Using r2SCAN in GPAW, the minimum direct gap is calculated for one candidate after another, in order to find which of 12 crystals of space group Cm reaches 0.287 eV within 0.070 eV. Prior to the calculations, each crystal structure had been relaxed with PBEsol.

The following table gives the mean atomic mass of all candidates, as known beforehand.

```
candidate     mean atomic mass (u)
Li2HgSiTeSe3                    76
In7As3P4                        82
Ga7As3P4                        60
InB5As6                         52
Zn2Cd2TeSe3                     90
Ag2HgSiTeSe3                   101
Ge3SnTe4                       106
Al2GaInP4                       45
Al2Ga3AsP4                      46
Al3InAs3N                       54
Al7As3P4                        38
Ga2In4As3P3                     76
```

Among crystals of space group Cm, the minimum direct gap has in earlier results mostly fallen as the mean atomic mass rises, and the search is guided accordingly. The first crystal calculated is InB5As6, with a result of 1.272 eV. The result lies above the target. The next choice is therefore In7As3P4, whose mean atomic mass of 82 u is higher. Its result is 0.629 eV. The last two results, joined by a straight line, point to a mean atomic mass of about 98 u. The nearest candidate left is Ag2HgSiTeSe3 (101 u), which gives 0.335 eV. The target is reached with Ag2HgSiTeSe3, whose result is 0.335 eV. This required three runs.